The question is which of 15 crystals of space group I-4m2 reaches a volume per atom of 32.796 Å³, with a tolerance of 0.700 Å³. PBEsol calculations in GPAW test one candidate at a time. The known mean atomic masses of the candidates are listed below.

<table>
<tr><th>candidate</th><th>mean atomic mass (u)</th></tr>
<tr><td>GaPbBiTe4</td><td>142.33</td></tr>
<tr><td>CoNiCuRu</td><td>70.56</td></tr>
<tr><td>TaNbB2O8</td><td>35.29</td></tr>
<tr><td>ZrSeSN2</td><td>46.05</td></tr>
<tr><td>ZrZnAgC2</td><td>57.70</td></tr>
<tr><td>NbInSi2O8</td><td>32.66</td></tr>
<tr><td>MgCu2SeS2</td><td>49.08</td></tr>
<tr><td>Hf2SiSnO8</td><td>52.65</td></tr>
<tr><td>ScTaO4</td><td>48.32</td></tr>
<tr><td>YSnSbS4</td><td>65.37</td></tr>
<tr><td>Si2GeSn3</td><td>80.82</td></tr>
<tr><td>Cd3SeS2</td><td>80.05</td></tr>
<tr><td>AlIn2AsN2</td><td>59.93</td></tr>
<tr><td>Lu2ScInN4</td><td>70.72</td></tr>
<tr><td>AlGa2N3</td><td>34.74</td></tr>
</table>

For crystals of space group I-4m2, earlier results show that the volume per atom is mostly larger when the mean atomic mass is higher, so the next candidate is chosen with that in mind.

The first candidate is AlIn2AsN2, and its volume per atom comes out as 16.751 Å³.

That is too low, so a crystal with a higher mean atomic mass comes next: GaPbBiTe4, with 142.33 u. It gives 33.115 Å³.

GaPbBiTe4 meets the target with 33.115 Å³, after two runs.